# Finding the pressure that gives InAsO4 (Cmmm) a specified density

The task is to find the pressure at which the density of InAsO4 (Cmmm) reaches 6.302 g/cm³, within 0.020 g/cm³. This is answered by calculations with PBE in the unnamed code. The settings for which runs can be made are limited to 0, 2.5, 5 and 10 GPa. Values between or beyond these cannot be calculated.

Starting at 0 GPa, the calculation gives 6.104 g/cm³. It is known that pressure raises the density. As the value so far is too low, the next setting lies on the side this indicates, and the run at 2.5 GPa gives 6.200 g/cm³.

The straight line through the two most recent results meets the target at roughly 5.2 GPa. At 5 GPa, the nearest setting available, the result is 6.294 g/cm³. This lies within the tolerance of the target value, and no further runs are needed.